Young's modulus across crystals that contain gallium: looking for a match

Goal: among 14 crystals that contain gallium, one with a Young's modulus of 134.03 GPa, within 7.00 GPa. I run SevenNet-0 in SevenNet on the candidates one after the other.

Earlier calculations give the following formation energies for the candidates:

| candidate | formation energy (eV/atom) |
|---|---|
| AlGa2Ag3Se6 (C2) | -0.50 |
| Sr2GaAuO4 (P4/mmm) | -1.73 |
| Al3Ga3In2N8 (Cm) | -0.65 |
| Ga5Co2Ru3 (R-3m) | -0.33 |
| GdGa3O6 (C2/m) | -2.24 |
| GaCuO2 (R3m) | -1.09 |
| Sc4GaInBi2N8 (Cmmm) | -0.65 |
| Ga3InSb2AsP (Cm) | -0.20 |
| GaIn2As3 (P3m1) | -0.25 |
| Al2Ga5SbAs6 (R3m) | -0.34 |
| YGaIn2O6 (R3) | -2.12 |
| GaAlSb2 (R3m) | -0.17 |
| Ga4Ge2SeS (I-4) | -0.30 |
| Ga2SiGeO7 (Cm) | -2.04 |

I go by a trend among crystals that contain gallium: a higher formation energy usually comes with a lower Young's modulus.

The first candidate is Sr2GaAuO4, and its Young's modulus comes out as 120.69 GPa.

To bring the value up I chose Ga2SiGeO7, whose formation energy of -2.04 eV/atom is lower. Its result is 140.46 GPa.

Good enough: this crystal meets the target, and it took two runs.